**A target minimum direct gap among crystals that contain selenium**

This search runs through 13 crystals that contain selenium, one calculation at a time, until one has a minimum direct gap of 2.1 eV, within 0.1 eV. All calculations use HSE03 in VASP. Before these calculations, each structure was relaxed with another method, PBE.

Each candidate comes with a known mean atomic mass, as listed here.

| candidate | mean atomic mass (u) |
|---|---|
| Zn2TeSe (P-4m2) | 84 |
| ZnHgTeSe (R3m) | 118 |
| Pb3TeSe2 (Immm) | 151 |
| Bi2Se3 (Pnma) | 131 |
| Mg2Zn3Te4Se (R3m) | 83 |
| ZnCdTeSe (P3m1) | 96 |
| BaCu2Se2 (I4/mmm) | 84 |
| Sc2GeTe2Se2 (Imm2) | 82 |
| GeSn2Te2Se (P-3m1) | 107 |
| Na4SeS (Amm2) | 34 |
| Cd2HgTe2Se (I-4m2) | 127 |
| AlAgSeS (Cc) | 61 |
| Sn4SeS7 (R3m) | 65 |

Earlier results for crystals that contain selenium show that those with a higher mean atomic mass mostly have a smaller minimum direct gap. This trend guides the choice among the candidates.

We start with ZnHgTeSe. Its minimum direct gap is 0.3 eV. To bring the value up toward the target, we take Na4SeS, with a lower mean atomic mass of 34 u. Its result is 2.1 eV. This is close enough to the target of 2.1 eV, so this crystal is the one the search was looking for, found after two runs.